Which biaxial strain in the (001) plane brings the density of InFeCo2 (Heusler) to 9.286 g/cm³, within 0.010 g/cm³, was established by successive PBEsol calculations with Quantum ESPRESSO 7.5. Calculations are available only at -1.5, 0, +1.5 and +3 %, so the search is confined to these settings.

A first run at 0 % produces 9.380 g/cm³. Because stretching a crystal usually lowers its density, a result that is too high points to the side of the range where +1.5 % lies, and the run at that setting gave 9.281 g/cm³. This lies within the tolerance, and the search ended there. Interpolated between the runs, the setting for exactly 9.286 g/cm³ lies at about +1.42 %.